Finding the strain along [010] under uniaxial stress at which NaCo5O3F5 (Cm) reaches a given transverse strain

For NaCo5O3F5 (Cm), the strain along [010] under uniaxial stress was sought at which the transverse strain equalled 0.5 % to within 0.1 %. The runs used SevenNet-0 in SevenNet. The workflow allowed runs at -3, -1.5, +1.5 and +3 % and at no other settings.

At +1.5 %, the first run gave -0.5 %. The current value was too low, and a crystal that is stretched in one direction usually shrinks across it. Accordingly, -3 % was chosen as the next setting. Its run gave 1.0 %. A straight line through the last two runs reached the target at about -1.5 %. The nearest setting available was -1.5 %, which gave 0.5 %. The result lay close enough to the target of 0.5 %, so the search stopped here.